Which of 11 crystals that contain antimony has a band gap of 0.87 eV, within 0.20 eV? To answer this, the band gap is computed for each candidate in turn, with HSE06 in VASP. The crystal structures were relaxed beforehand with r2SCAN, a different method from the one used for these values. The candidates and their known mean atomic mass are listed below.

```
candidate	structure	mean atomic mass (u)
Cs2NaSbCl6	Fm-3m	62.33
CuAgSb2S4	Pmn2_1	67.90
In3SbAsP	Pm	95.35
ScSbO3	R3m	42.94
Ga3In2Sb5	I-4m2	104.76
In6SbAsP4	Pm	84.12
AlGaSbAs	R3m	73.35
SrSbH	R3m	70.13
Al5Ga3Sb8	Cm	82.38
In2SbP	R3m	95.59
Cu3SbS4	P-43m	55.08
```

The choice was guided by a trend found in earlier results for crystals that contain antimony: where the mean atomic mass is higher, the band gap is mostly smaller.

The first calculation, for CuAgSb2S4, yields a band gap of 1.65 eV.

The result lies above the target, so AlGaSbAs, whose mean atomic mass is higher at 73.35 u, is calculated next. It yields 0.17 eV.

A linear estimate based on the two most recent results suggests a mean atomic mass near 70.77 u. Calculated next is SrSbH, the nearest remaining at 70.13 u, giving 0.88 eV.

Its value lies within the tolerance, and it is thus the crystal sought.